Finding the pressure that gives Al2B2SbN3 (Amm2) a chosen lattice parameter c

For Al2B2SbN3 (Amm2), we look for the pressure that gives a lattice parameter c of 9.54 Å (within 0.03 Å). Calculations with LDA in CP2K will tell us. Runs are possible at 0, 2, 4, 6 and 8 GPa, and at no other setting.

We start at 0 GPa. The result is 9.96 Å. Physics tells us that pressure usually shortens the lattice parameters. The value is too high, so we step to 2 GPa. The result is 9.82 Å. From a straight line through the last two results, we expect the target near 6.0 GPa. The nearest setting on offer is 6 GPa. There we get 9.55 Å. That meets the tolerance. No further runs are needed.